### Searching crystals with the fluorite structure for a target linear thermal expansion coefficient at 300 K

Which of 11 crystals with the fluorite structure has a linear thermal expansion coefficient at 300 K of 15.10 ×10⁻⁶/K, within 0.60 ×10⁻⁶/K? We calculated the linear thermal expansion coefficient at 300 K with LDA in Quantum ESPRESSO 7.5, one candidate at a time.

Earlier calculations provide the shear modulus for all candidates. The table lists them.

```
candidate	shear modulus (GPa)
CaCl2	17
CdF2	36
VH2	100
HgF2	19
NbH2	84
SrF2	38
SrCl2	17
CoSi2	77
CaH2	34
LaH2	33
BaCl2	14
```

Among crystals with the fluorite structure, a higher shear modulus mostly goes with a smaller linear thermal expansion coefficient at 300 K, according to earlier results. This trend guided the search.

For VH2, the first candidate, the linear thermal expansion coefficient at 300 K is 4.52 ×10⁻⁶/K. The result falls short of the target. SrF2, with its lower shear modulus of 38 GPa, gives 15.26 ×10⁻⁶/K. This crystal meets the target of 15.10 ×10⁻⁶/K, and the search ends.